## Which biaxial strain in the (001) plane gives Zr3TiO8 (I-42m) the wanted band gap

The question was at which biaxial strain in the (001) plane the band gap of Zr3TiO8 (I-42m) reached 3.850 eV, within 0.007 eV. We answered it with r2SCAN calculations in VASP 6.6.1. Runs were possible only at -0.8, 0, +0.8 and +1.6 %.

The first run was at 0 %. It gave 3.837 eV.
That was too low. One run did not show which way to go, so we tried +1.6 %. It gave 3.732 eV.
We had gone the wrong way. We turned back and ran at -0.8 %. It gave 3.872 eV.
-0.8 % and 0 % were neighbouring settings. The target of 3.850 eV lay between their results. Neither result was within the tolerance. The closer one was 0 %, at 3.837 eV. A straight line between the two results reached the target at about -0.30 %.